Which of 8 crystals of space group R32 has a basal-plane product of resistivity and mean free path of 9.32 ×10⁻¹⁶ Ω m², within 0.10 ×10⁻¹⁶ Ω m²? Calculations with r2SCAN in the unnamed code, one candidate at a time, can find out.

As a starting point, here is the volume per atom of each candidate from earlier calculations.

| candidate | volume per atom (Å³) |
|---|---|
| Au5Sn | 18.386 |
| InPd5 | 15.628 |
| InAu5 | 18.089 |
| InAg5 | 17.944 |
| Al5W | 15.116 |
| VMo2N3 | 9.565 |
| PtRu5 | 13.762 |
| InCu5 | 13.037 |

Earlier results for crystals of space group R32 show that those with a larger volume per atom mostly have a larger basal-plane product of resistivity and mean free path as well, which helps guide the choice. A calculation for InAg5 opens the search and yields 12.24 ×10⁻¹⁶ Ω m². Since the value is above the target, Al5W follows, its volume per atom of 15.116 Å³ being smaller. It returns 18.07 ×10⁻¹⁶ Ω m². The result for Al5W moved away from the target, against the rule of thumb, so volume per atom is not all that counts. The search goes on. Since the value is above the target, VMo2N3 follows, its volume per atom of 9.565 Å³ being smaller. It returns 7.50 ×10⁻¹⁶ Ω m². Since the value is below the target, InCu5 follows, its volume per atom of 13.037 Å³ being larger. It returns 9.35 ×10⁻¹⁶ Ω m². This is the crystal the search was looking for, found after four runs.